Finding the pressure that gives TiRu (CsCl type) a chosen density

For TiRu (CsCl type), the question is which pressure brings the density to 8.555 g/cm³, within 0.020 g/cm³. Runs with r2SCAN in VASP settle it. For this question the available settings are 0, 3, 6 and 9 GPa, and the answer must be drawn from among them.

Starting at 9 GPa, we find 8.867 g/cm³. It helps here to recall that pressure raises the density. The value obtained so far is too high, so the next run uses 3 GPa, on the side this indicates, and yields 8.659 g/cm³. Drawing a straight line through the last two results, we expect the target at about 0.0 GPa. The closest setting we can use is 0 GPa. It gives 8.549 g/cm³. The target of 8.555 g/cm³ is thus met within the tolerance, and the search ends.